**What pressure brings Y2ScAlO6 (P-6m2) to the wanted volume per atom**

At which pressure does the volume per atom of Y2ScAlO6 (P-6m2) reach 12.427 Å³, within 0.030 Å³? Calculations with MS2 in GPAW answer this. Only the settings 0, 3, 6 and 9 GPa are available for the runs, so the answer has to be one of these.

The search begins with a run at 0 GPa, which gives 12.652 Å³. The value so far is too high. Since pressure lowers the volume per atom, the next setting to try is 3 GPa, which gives 12.440 Å³. This is within the tolerance of the target, so the search ends here.